**Finding the biaxial strain in the (0001) plane that gives SiGe3 (P6_3mc) a target density**

At which biaxial strain in the (0001) plane does the density of SiGe3 (P6_3mc) reach 4.575 g/cm³, within 0.008 g/cm³? This is answered here by calculations with MACE-MPA-0 in MACE 0.3.16. For reference, the available settings are -2.4, -1.6, -0.8 and 0 %, and no others.

The search starts at 0 %, with a result of 4.523 g/cm³. A value that is too low calls for a change of setting, and stretching a crystal usually lowers its density. The next choice is −1.6 %, with a result of 4.636 g/cm³.

From the last two runs, a linear estimate gives roughly −0.74 %. The next run is at −0.8 %, the nearest available setting, with a result of 4.579 g/cm³. This lies within the tolerance, so the search ends after three runs.